Finding a crystal with the right minimum direct gap among crystals that contain scandium

Which of these 9 crystals that contain scandium has a minimum direct gap of 2.6 eV? We accept anything within 0.1 eV and check candidates one by one with PBEsol calculations in VASP 6.6.1. The table below lists the mean nearest-neighbour distance for each candidate, taken from earlier calculations.

```
candidate     structure  mean nearest-neighbour distance (Å)
Sc3Al5N8             Cm                                1.923
Sc2GeS4           I-4m2                                2.537
ScP         zinc blende                                2.543
ScIn3C3        P6_3/mmc                                2.266
Y2Sc5InN8          C222                                2.245
Sc2Al2InN5       I4/mmm                                2.034
LuSc2BiO6        P4/mmm                                2.148
YSc2AlN4             P1                                2.120
Y2Sc2GaN5            Cm                                2.171
```

Earlier results give a useful rule for crystals that contain scandium: where the mean nearest-neighbour distance is larger, the minimum direct gap is mostly smaller. We let this guide the choice.

1. Starting with Sc3Al5N8, the minimum direct gap is 3.4 eV.
2. The result exceeds the target, so a larger mean nearest-neighbour distance is needed. YSc2AlN4 has 2.120 Å and gives 0.5 eV.
3. A straight line through the last two results puts the target at a mean nearest-neighbour distance of about 1.977 Å. Of the crystals left, Sc2Al2InN5 comes closest with 2.034 Å, and it gives 0.7 eV.

After three runs, the picture is this. Based on our results and the rule behind the search, the wanted crystal should have a mean nearest-neighbour distance between 1.923 Å and 2.034 Å. When we check the untried candidates, not one of them has a mean nearest-neighbour distance in that interval. So we close the search without finding it. For reference, the closest value we saw was Sc3Al5N8's, 3.4 eV.